To establish the biaxial strain in its plane at which the film height of ZrSnF6 (single layer) equaled 4.462 Å to within 0.006 Å, a series of PBE calculations was run in VASP. Only the settings -1, -0.5, 0, +0.5 and +1 % were available for the calculations.

A first calculation was performed at +1 % and yielded 4.378 Å.

An extreme setting was used first, and its result was too low. This left settings on one side only. Of these, 0 % was calculated next, with a result of 4.434 Å.

A straight line through the last two runs reached the target at about -0.50 %. The nearest available setting, -0.5 %, gave 4.463 Å.

With this value within the tolerance, the search ended.